Finding the biaxial strain in its plane that gives ZnBi2Te4 (single layer) its target film height

We want the biaxial strain in its plane at which the film height of ZnBi2Te4 (single layer) comes to 10.42 Å, give or take 0.02 Å. Calculations with PBE in VASP 6.6.1 should tell us. The choice is restricted to the settings we can actually run, which are 0, +1.2, +2.4 and +3.6 %.

Our first run is at 0 %. It comes out at 10.82 Å. Run one was already at the end of the range, and the value was too high. That leaves one direction to go, so the next run used +2.4 %. Result: 10.55 Å. The straight line through the two most recent runs hits the target around +3.6 %. At +3.6 %, the nearest available setting, we get 10.41 Å. Close enough to the target of 10.42 Å, so we are done after three runs.

All of the runs mentioned so far are summarised below, in the sequence in which they were made.

```
strain (%)	height (Å)
0	10.82
2.4	10.55
3.6	10.41
```